For TaNbW2S8 (Cm), the biaxial strain in the (100) plane is sought at which the density equals 6.883 g/cm³ to within 0.020 g/cm³. The runs use r2SCAN+D3(BJ) in the unnamed plane-wave code. Calculations can be done at -3, -2, -1 and 0 % and at no other setting.

The search begins at 0 %, with a result of 6.646 g/cm³. It is known that stretching a crystal usually lowers its density. With the current value too low, the search continues at -1 %, which yields 6.770 g/cm³. The last two runs, joined by a straight line, point to about -1.9 %. At -2 %, the nearest setting available, the result is 6.893 g/cm³. This agrees with 6.883 g/cm³ to within the tolerance, and the search is complete.